Which of these 10 crystals that contain iron reaches a net spin moment per atom of 1.740 μB, to within 0.060 μB? Candidates were calculated one by one, vdW-DF-C09 in SIESTA 5.4.2. The structures had been relaxed with PBEsol beforehand. For reference, here is the density of states near the Fermi level of every candidate, taken from earlier calculations:

```
candidate   structure  DOS within 0.2 eV of the Fermi level (states/eV per atom)
MnFe4          I4/mmm                                                       1.02
Fe7Ni            Cmmm                                                       1.00
FeRuSb2O6          R3                                                       0.62
FeCoB2         Pmc2_1                                                       0.58
FeGe           P6/mmm                                                       0.77
NaLaTaFeO6      F-43m                                                       0.29
ScFeO3            R3m                                                       0.52
FeCo7          P4/mmm                                                       1.15
Fe3CoNi2         P3m1                                                       0.87
Fe2NiPd        P4/mmm                                                       0.61
```

Earlier results for crystals that contain iron show that those with a higher density of states near the Fermi level mostly have a larger net spin moment per atom. That guides the choice here.

The first run, for NaLaTaFeO6, gives 0.449 μB. Since the value is too low, a higher density of states near the Fermi level is needed. Fe3CoNi2, with 0.87 states/eV per atom, gives 1.774 μB. Fe3CoNi2 is on target at 1.774 μB. That took two runs.